The search covers 11 crystals that contain scandium. Its aim is a density of 5.3 g/cm³, within 0.1 g/cm³. Each step is one calculation with SevenNet-0 in SevenNet.

The table gives the known mean atomic mass for every candidate.

```
candidate       structure  mean atomic mass (u)
YScIn2O6               R3                  45.9
Mg3Sc2Al3InO12         Cm                  26.2
ScTaO4               C2/m                  48.3
ScFe6Sn6           P6/mmm                  84.0
ScTaN2F2            P-4m2                  48.7
YSc4InN6             C2/m                  39.0
LaScHf2O7            C2/c                  59.3
Sc4ZnPb             P-6m2                  75.4
Sc2AlGa2N5            R3m                  32.6
LiScF4               R-3m                  21.3
ScNbO4             Cmc2_1                  33.6
```

For crystals that contain scandium, the mean atomic mass and the density tend to rise together. A higher mean atomic mass usually means a higher density. The search uses this pattern.

The first candidate is LaScHf2O7. Its density comes out as 5.9 g/cm³.

This is above the target. The next candidate should have a lower mean atomic mass. The choice is ScTaN2F2 (48.7 u), which gives 7.1 g/cm³.

The step to ScTaN2F2 went the wrong way. The rule of thumb does not always hold. The mean atomic mass is one factor among others. Since the value is too high, a crystal with a lower mean atomic mass comes next. That is LiScF4, at 21.3 u, and it yields 3.1 g/cm³.

The linear estimate from the last two results is a mean atomic mass of roughly 36.4 u. YSc4InN6, with 39.0 u, is the closest of those left, and its result is 5.3 g/cm³.

This is the crystal sought. The search stops after four runs.